# Finding the biaxial strain in the (0001) plane that gives GaGe3BiTe6 (R3m) a target density

Goal of this workflow: a density of 6.74 g/cm³ (within 0.01 g/cm³) for GaGe3BiTe6 (R3m), reached by adjusting the biaxial strain in the (0001) plane. Each run is a rev-vdW-DF2 calculation in VASP. The set of settings that can be run is fixed to -2.4, -1.2, 0, +1.2 and +2.4 %.

To begin, we calculate at 0 %. The result is 6.61 g/cm³. So far the value is too low, and stretching a crystal usually lowers its density. That points to −1.2 % as the next setting, and it gives 6.67 g/cm³.

Going by a straight line through the two latest results, the target should be at roughly −2.6 %. So we take −2.4 %, the nearest available, and obtain 6.74 g/cm³. This is within the tolerance of the target, so the search stops here.